A crystal with a set longitudinal speed of sound, sought among crystals of three elements

We look among 10 crystals of three elements for one with a longitudinal speed of sound of 4.5 km/s, within 0.1 km/s. The candidates are calculated one after the other with SevenNet-l3i5, using SevenNet. The table below lists the volume per atom of each candidate, taken from earlier calculations.

```
candidate                  volume per atom (Å³)
Ir2SiGe (Pmn2_1)                         15.037
NaBeAs (P6_3/mmc)                        19.127
Al3Te2S (P-3m1)                          21.805
MgAgF3 (cubic perovskite)                12.671
MgZnSe2 (P6_3mc)                         25.384
Ta3VC4 (Cmmm)                            10.796
Dy2CF2 (P-3m1)                           14.958
GaW4Se8 (F-43m)                          20.877
Al3BiO6 (Pm)                             14.718
Ru2SiAs (Heusler)                        13.496
```

Earlier results for crystals of three elements show that those with a larger volume per atom mostly have a lower longitudinal speed of sound. This guides the choice of the next candidate.

First, Ta3VC4 is calculated, giving 6.5 km/s.

The result is above the target. We therefore move to a larger volume per atom and take Al3Te2S (21.805 Å³), which gives 4.5 km/s.

That matches the target, 4.5 km/s, and the search ends here.